This section searches for the biaxial strain in the (001) plane that brings the strain normal to the plane of AlP (zinc blende) to 1.46 %, to within 0.20 %, using r2SCAN calculations in VASP 6.6.1. Only the settings -1.6, -0.8, +0.8 and +1.6 % are available for runs.

A first run is made at +1.6 %. It gives -1.59 %. It is known that a crystal that is stretched in a plane usually gets thinner across it. As the value obtained so far is too low, the search moves to +0.8 %, and the result there is -0.79 %. Drawing a straight line through the two latest points puts the target at roughly -1.45 %. At -1.6 %, the nearest available setting, the result is 1.53 %. The result lies within the tolerance, and the search stops here.